For PdPtSiGe (Pm), we look for the pressure at which the lattice parameter a equals 5.759 Å within a tolerance of 0.006 Å. The answer is found by running PET-OMat-S calculations in UPET at several settings. The settings available for runs are 0, 2.5, 5 and 10 GPa, and each run uses exactly one of them.

The search begins at 0 GPa, where the result is 5.787 Å. The result up to here was too high. Given that pressure usually shortens the lattice parameters, the appropriate next setting was 2.5 GPa, and it gave 5.755 Å. This is within the tolerance of the target, so the search ended here after two runs.